To find which of 12 crystals of space group P4/mmm that contain silicon reaches a maximum zone-centre phonon frequency without LO shift of 343.41 cm⁻¹ to within 7.00 cm⁻¹, candidates were calculated in turn using PBEsol as implemented in VASP 6.6.1. The table below lists the candidates together with their volume per atom, taken from earlier calculations.

| candidate | volume per atom (Å³) |
|---|---|
| CoPtSi2 | 12.3 |
| CoRuSi2 | 11.4 |
| VWSi4 | 13.0 |
| Co2IrSi3 | 11.3 |
| CuSiSb2 | 19.5 |
| Pd2SiGe | 14.8 |
| TaNbSi4 | 14.4 |
| TiSiCN | 9.2 |
| CoNiSi2 | 10.7 |
| MnSi2 | 13.0 |
| Al7Si | 15.9 |
| ZrHfSi2 | 18.8 |

In earlier results for crystals of space group P4/mmm that contain silicon, the maximum zone-centre phonon frequency without LO shift mostly falls as the volume per atom rises, and this relation guided which candidate came next.

A calculation for CoPtSi2, the first candidate, yields 394.45 cm⁻¹.

Since the value exceeds the target, the next candidate is VWSi4, whose volume per atom is larger at 13.0 Å³. Its result is 434.52 cm⁻¹.

The outcome for VWSi4 runs counter to the expected trend, so the volume per atom cannot be the sole guide. As the value is above the target, Al7Si is chosen next for its larger volume per atom of 15.9 Å³, and it gives 337.15 cm⁻¹.

Its result meets the target of 343.41 cm⁻¹ within the tolerance, which identifies it as the crystal sought.